The search covers 12 crystals of space group C2/m, with the aim of finding a maximum zone-centre phonon frequency without LO shift of 627 cm⁻¹ (tolerance 30 cm⁻¹). Candidates were calculated one after another with PET-OMat-S in UPET.

The candidates and their bulk moduli, as obtained in earlier calculations, are as follows.

| candidate | bulk modulus (GPa) |
|---|---|
| ZrVCo4Si4 | 178.8 |
| HfV2IrO8 | 227.5 |
| Na2Cu2MoO6 | 65.8 |
| ScAlSb2O6 | 117.0 |
| Cr6C5 | 205.7 |
| Cd4Pd3 | 30.6 |
| CoNi2Cu | 185.8 |
| Mn2Al6Cu3Re | 133.6 |
| Pb7Te6Se | 36.6 |
| YSc6AlN8 | 189.0 |
| TaMnSi4 | 175.3 |
| RbKHo2S4 | 43.5 |

Within crystals of space group C2/m, earlier results link a higher bulk modulus to a higher maximum zone-centre phonon frequency without LO shift in most cases. The candidates were chosen on this basis.

Starting with ZrVCo4Si4, the maximum zone-centre phonon frequency without LO shift comes out as 516 cm⁻¹. Since the value falls short of the target, Cr6C5 was taken next because of its higher bulk modulus of 205.7 GPa. The result is 850 cm⁻¹. The linear estimate from the last two results is a bulk modulus of about 187.7 GPa. The closest remaining candidate is YSc6AlN8, with 189.0 GPa, and it yields 640 cm⁻¹. This crystal meets the criterion, and the search stops here.